To find the pressure that brings the lattice parameter c of LaC2 (I4/mmm) to 6.4660 Å (tolerance 0.0050 Å), we ran a series of PBE calculations in VASP 6.6.1. Within this study, runs can be made at 0, 2, 4, 6 and 8 GPa and at no other setting.

Our initial setting of 0 GPa gives 6.5713 Å. At this stage the result was too high. It is known that pressure usually shortens the lattice parameters, so 4 GPa was chosen next, giving 6.5158 Å. A straight line through the last two runs reaches the target at about 7.6 GPa. The nearest available setting, 8 GPa, gives 6.4667 Å. Since this result is within the tolerance, no further runs were needed. In total, the search took three runs.